The question is which of 10 crystals of four elements reaches a formation energy of -1.0382 eV/atom, within 0.0800 eV/atom. We answer it by calculating one candidate after the other with PBEsol in VASP.

We start from values of mean nearest-neighbour distance that were already calculated for every candidate:

```
candidate           mean nearest-neighbour distance (Å)
LiCuBrCl (P3m1)                                   2.359
Hf2SiSnO8 (Pmmm)                                  1.957
CaGdCuO4 (I4mm)                                   2.014
Ca2PH3O6 (P-62m)                                  1.406
NbMnNiIr (Pmm2)                                   2.577
MgZn4In3Pt4 (Pmm2)                                2.678
Mg3PtTe2Se2 (Pmmm)                                2.737
Cs2MgHfBr6 (P-3m1)                                2.908
Co2NiPtGe8 (C2/m)                                 2.426
Ni4WMo3O16 (C2)                                   1.872
```

Among crystals of four elements, a larger mean nearest-neighbour distance has mostly gone together with a higher formation energy in earlier results, and this guides our choice.

Our first candidate, Co2NiPtGe8, has a formation energy of -0.2567 eV/atom. Since we are above the target, we choose a crystal with a smaller mean nearest-neighbour distance. CaGdCuO4, at 2.014 Å, gives -2.3320 eV/atom. The last two results, joined by a straight line, reach the target at a mean nearest-neighbour distance of roughly 2.271 Å. LiCuBrCl, with 2.359 Å, is the nearest candidate left, and its result is -1.0329 eV/atom. That is close enough to the target of -1.0382 eV/atom, so this crystal is our answer.